### Finding the pressure that gives Cs2NaLaCl6 (P4/mmm) a prescribed change in volume per atom

The change in volume per atom of Cs2NaLaCl6 (P4/mmm) is to be brought to -12.79 %, with a tolerance of 0.60 %, by varying the pressure. All values are obtained from r2SCAN calculations in VASP 6.6.1. Calculations can be carried out at the following settings only: 2, 4, 6 and 8 GPa.

A starting value of -16.54 % is obtained at 6 GPa. This is too low, and from a single run the direction of the next step cannot be known. A second run is therefore made at 4 GPa, giving -12.77 %. This is within the tolerance, and the search is ended. From interpolation between the runs, the setting for exactly -12.79 % is estimated to be about 4.01 GPa.